The task is to find the thickness of a film with (101) faces at which CrSb2 (I4/mcm) has a maximum atomic spin moment of 2.798 μB, within 0.004 μB. Calculations with LDA, run in VASP, provide the answer. The atomic positions and cell shapes were taken from PBE relaxations done beforehand. The available runs cover 4.3, 6.5, 8.6 and 10.8 Å and nothing in between.

Starting from 10.8 Å, the calculation gives 2.724 μB.

With the first run at an extreme setting already falling short, the search can move in one direction only. It continues with 8.6 Å and obtains 2.791 μB.

The value moved toward the target without reaching it. Going further on, to 6.5 Å, gives 2.800 μB.

The value meets the target of 2.798 μB within the tolerance. The search is complete after three runs.